At what biaxial strain in the (0001) plane does the minimum optical phonon frequency of CaAlSi (P-6m2) reach 93.2 cm⁻¹, within 0.6 cm⁻¹? Calculations with MACE-MPA-0 in MACE 0.3.16 answer this. Only 0, +0.5, +1 and +1.5 % are open to calculation.

The first setting tried is 0 %. It yields 82.1 cm⁻¹.

The result is too low, and the first run sat at the edge of the range. So only one direction is left. Running +0.5 % gives 86.5 cm⁻¹.

The step helped but fell short. Continuing to +1 % gives 90.2 cm⁻¹.

By a linear estimate, the target lies at about +1.41 %. The closest available setting is +1.5 %, and it gives 93.4 cm⁻¹.

This meets the target, 93.2 cm⁻¹, within the tolerance. The search took four runs.